This search looks for the pressure that brings the lattice parameter a of VRuBi2O6 (P4/mmm) to 5.409 Å, within 0.004 Å, using PBEsol in VASP. Possible settings: 0, 4, 8 and 12 GPa only.

At 0 GPa the result is 5.439 Å. Next run: 8 GPa, chosen because the value is too high and pressure usually shortens the lattice parameters. It gives 5.384 Å. Following a straight line through the last two runs, about 4.4 GPa should hit the target. At 4 GPa, the nearest setting available, the result is 5.411 Å. Target reached within the tolerance after three runs, so no further runs are needed.